The aim is to find the biaxial strain in the (100) plane at which Ba2TiSnO6 (P4/mmm) has a volume per atom of 13.537 Å³, to within 0.030 Å³. I use PBE in VASP. Available settings: -2.4, -1.6, -0.8 and 0 %. Calculations at other settings are not possible.

My first run is at 0 %. It gives 13.909 Å³.

My current result is too high, and stretching a crystal usually gives it more volume. I therefore chose -1.6 % and obtained 13.624 Å³.

Drawing a straight line through the last two results puts the target near -2.09 %. At -2.4 %, the nearest setting, I obtain 13.486 Å³.

I stop here without a hit. The target, 13.537 Å³, falls between the results for the adjacent settings -2.4 % and -1.6 %, and neither result is close enough. I record -2.4 % as the closest, with 13.486 Å³, and a linear estimate of about -2.10 % for the point where 13.537 Å³ would be reached.